This workflow looks for the pressure that brings the density of Ba2SnPbO6 (P4/mmm) to 7.701 g/cm³, allowing a deviation of 0.030 g/cm³, and answers the question with MACE-MPA-0 calculations in MACE 0.3.16. The available settings are 0, 2.5, 5 and 10 GPa, and runs at any other setting are not possible.

A first calculation at 0 GPa yields 7.420 g/cm³.
The value obtained so far is too low. Because pressure raises the density, the search moves to 2.5 GPa, which gives 7.576 g/cm³.
A linear estimate based on the last two runs gives about 4.5 GPa, and the run at the nearest available setting, 5 GPa, results in 7.719 g/cm³.
This result lies within the tolerance around the target of 7.701 g/cm³, so the search stops here after three runs.